**Search over biaxial strain in the (0001) plane for a prescribed density of Si5GeN8 (R-3m)**

This section describes a search for the biaxial strain in the (0001) plane that brings the density of Si5GeN8 (R-3m) to 4.581 g/cm³, within 0.010 g/cm³. All runs use PET-OMat-S+D3(BJ) in UPET 0.3.1. Runs can be carried out at -1.5, -0.75, 0, +0.75 and +1.5 % only.

A first calculation is carried out at -1.5 %. It gives 4.638 g/cm³. With the value too high, the relation that stretching a crystal usually lowers its density determines the side on which to continue. The run at 0 % returns 4.516 g/cm³. On a linear estimate from the last two runs, the target lies near -0.80 %. The closest setting available is -0.75 %, and the result there is 4.577 g/cm³. This value agrees with the target of 4.581 g/cm³ within the tolerance, so no further run is required.